## Which of the films that contain sulfur meets the work function target

Goal: find which of 10 films that contain sulfur has a work function of 4.2 eV, within 0.1 eV. The work function is calculated for one candidate at a time with LDA in SIESTA 5.4.2. From earlier calculations, mean nearest-neighbour distance for each candidate is as follows.

```
candidate       crystal structure                    film  mean nearest-neighbour distance (Å)
CdS(110)                rock salt                  13.4 Å                                2.606
Co3Se3S(001)                    –  11 Å, S at the surface                                2.214
Ir2SO3(100)                     –   9 Å, S at the surface                                1.986
ScS(001)                rock salt                  12.9 Å                                2.503
Ni3S2(0001)                   R32                   9.3 Å                                2.179
NiS(10-10)              NiAs type                  11.8 Å                                2.282
TiS(11-20)                WC type                   6.4 Å                                2.384
Cr3Te2S(10-10)                  –  10 Å, S at the surface                                2.651
Ru2SO3(100)                     –   9 Å, S at the surface                                1.963
ZnNiS4(010)                P2_1/c                  11.4 Å                                2.176
```

For films that contain sulfur, earlier calculations found a smaller work function mostly where the mean nearest-neighbour distance is larger. The next candidate is picked on that basis.

A first calculation for Ni3S2(0001) gives 5.4 eV.

Since the value is too high, ScS(001) is tried next for its larger mean nearest-neighbour distance of 2.503 Å. It gives 3.1 eV.

The last two results give a linear estimate of about 2.348 Å for the mean nearest-neighbour distance. Among the remaining crystals TiS(11-20) is closest, at 2.384 Å. It gives 3.7 eV.

A linear estimate from the last two results points to a mean nearest-neighbour distance near 2.285 Å. The closest remaining candidate is NiS(10-10), at 2.282 Å, which gives 5.4 eV.

Search closed without a match. The results so far and the search rule put the wanted mean nearest-neighbour distance between 2.282 Å and 2.384 Å, but no untried candidate falls in that range. Closest: TiS(11-20), at 3.7 eV.